# Searching crystals of four elements for a target formation energy

Which of 8 crystals of four elements has a formation energy of −1.55 eV/atom, within 0.08 eV/atom? The formation energy is calculated for one candidate at a time with PBEsol in Quantum ESPRESSO. Known mean nearest-neighbour distances from earlier calculations, one per candidate:

```
candidate,mean nearest-neighbour distance (Å)
GaIn2AsP2 (I-4m2),2.48
Ta2V2WC5 (R-3m),2.14
Ti2Nb2VN5 (I4mm),2.09
Ti4Zn3SnO12 (Im-3),2.01
Be3CdSeS3 (P3m1),2.14
K2NbCuO4 (P-6m2),2.08
Rb2BaZnF6 (P4/mmm),2.35
TiNi3Si3Ge (Pm),2.36
```

Earlier calculations on crystals of four elements show mean nearest-neighbour distances and formation energies rising mostly together: a larger mean nearest-neighbour distance tends to come with a higher formation energy. The search relies on this.

Ta2V2WC5 is calculated first and gives −0.41 eV/atom.

The value is too high. Moving to a smaller mean nearest-neighbour distance, we take K2NbCuO4, whose mean nearest-neighbour distance is 2.08 Å, and obtain −1.62 eV/atom.

This is the crystal the search was looking for. It took two runs.